At which biaxial strain in the (111) plane does the density of Ge (diamond) reach 4.85 g/cm³, within 0.01 g/cm³? Calculations with GFN1-xTB in tblite answer this. The choice of setting is limited to -1.6, -0.8, 0, +0.8 and +1.6 %.

The first run is at +0.8 %. It gives 4.89 g/cm³. The result is too high. Recall that stretching a crystal usually lowers its density. We therefore try +1.6 % and get 4.84 g/cm³.

This meets the target 4.85 g/cm³. No further runs are needed. Exactly 4.85 g/cm³ would follow at about +1.440 %, by interpolation between the runs.